Finding the thickness of a film with (0001) faces that gives Li3Ga2 (R-3m) a chosen surface energy

The question was at which thickness of a film with (0001) faces the surface energy of Li3Ga2 (R-3m) reached 0.856 J/m², within 0.070 J/m². We answered it with r2SCAN+D3(BJ) calculations in GPAW. Runs were possible only at 4.6, 9.2, 13.8 and 18.4 Å.

The search began at 13.8 Å, which gave 2.209 J/m². That was too high. One run did not show which way to go, so we tried 18.4 Å. It gave 2.210 J/m². That moved away from the target. So the next run was at 9.2 Å, on the other side. It gave 2.200 J/m². The last step went the right way but not far enough. The next run was at 4.6 Å. It gave 0.891 J/m². This was within the tolerance. The search stopped.